The aim is to find the pressure that brings the lattice parameter c of GaBPN (P3m1) to 8.57 Å, within 0.03 Å. Each run is a rev-vdW-DF2 calculation in VASP. For reference, the available settings are 0, 2, 4 and 6 GPa, and no others.

A first run is made at 0 GPa. The result is 9.15 Å. The value so far is too high. Since pressure usually shortens the lattice parameters, the next run moves to 4 GPa, which gives 8.64 Å. The target is still ahead in the same direction. A run at 6 GPa gives 8.48 Å. The search ends without a match. The target of 8.57 Å lies between the results for 4 GPa and 6 GPa, two neighbouring settings, but neither is within the tolerance. The closest is 4 GPa, with 8.64 Å. A straight line between the two results reaches the target at about 4.9 GPa.